**A search over pressure for a given lattice parameter a in Na6CS (Pmmm)**

At what pressure does the lattice parameter a of Na6CS (Pmmm) come to 4.6408 Å, within 0.0100 Å? Calculations with PBEsol in GPAW will settle this. We should keep in mind that runs can only be made at the following settings: 0, 1.5, 3 and 4.5 GPa.

The first run, at 0 GPa, gives 4.8389 Å.

The value so far is too high. Since pressure usually shortens the lattice parameters, the next setting should lie on the side this indicates, and so we take 3 GPa, which gives 4.6438 Å.

This is within the tolerance, and the search is complete after two runs.